We looked for the share of C replaced by Ge at which the shear modulus of SiC (zinc blende) comes to 85.2 GPa, give or take 8.0 GPa. All runs were done with PBEsol in VASP. We only have calculations at 0, 25, 75 and 100 %, so those are the settings to choose from.

The first run, at 25 %, gives 106.5 GPa. The target is lower than that, but one point isn't enough to know which way to go. A run at 0 % gives 187.2 GPa. That moved away from the target, so we switch to the other side and try 100 %, which gives 57.7 GPa. Going by a straight line through the last two runs, the target should be at about 79 %. Running at the nearest setting, 75 %, gives 64.8 GPa. This search has no setting that works. The target of 85.2 GPa sits between the results for 25 % and 75 %, which are next to each other among the available settings, and neither is close enough. Of the two, 75 % comes nearest with 64.8 GPa. A linear interpolation gives about 51 % for the target.